Crystals that contain gallium: selection by effective hole mass

The aim is to find which of 12 crystals that contain gallium has an effective hole mass of 0.227 mₑ, within 0.050 mₑ. The effective hole mass is calculated with mBJ in VASP, one candidate at a time. The crystal structures were relaxed beforehand with a different method, PBE.

The table below lists the minimum direct gap of each candidate, taken from earlier calculations.

```
candidate,structure,minimum direct gap (eV)
Al2GaIn2Sb5,Cm,0.77
Ga5Sb2As2P,Cm,0.78
YAlGaN3,Cm,3.61
Al2GaIn2P5,Cm,2.38
AlGa2SbP2,P3m1,0.48
GaP,zinc blende,2.72
Al6GaBAs8,P-42m,1.79
Ga4SbAsP2,Cm,0.90
GaBiO3,P6_3/mmc,3.05
Al5GaN6,P31m,4.77
Sc2AlGaN4,Pmm2,2.85
Li2AlGaGe2,R3m,0.49
```

Among crystals that contain gallium, a larger minimum direct gap has mostly gone with a larger effective hole mass in earlier results, and the search makes use of this. The calculation for Al2GaIn2Sb5, the first candidate, gives 0.132 mₑ. Since the result is below the target, a crystal with a larger minimum direct gap is chosen next. This is Ga4SbAsP2, whose minimum direct gap is 0.90 eV, and its result is 0.205 mₑ. This is close enough to the target of 0.227 mₑ, and the search among the crystals ends here.